### Finding the pressure that gives HfTiVO6 (P3m1) the volume per atom I want

To find the pressure at which HfTiVO6 (P3m1) has a volume per atom of 8.796 Å³ (within 0.020 Å³), I ran a series of LDA calculations with VASP. The choice is restricted to 0, 5, 10 and 15 GPa, since those are the only settings at which runs can be made.

At 0 GPa, the first result is 9.229 Å³. At this point the result is too high. We know that pressure lowers the volume per atom, so the search moves to 10 GPa, and that run gives 8.934 Å³. From a straight line through the last two runs, the target should be met at around 14.7 GPa. The closest setting is 15 GPa, and it gives 8.803 Å³. That is within the tolerance of the target, so the search stops here.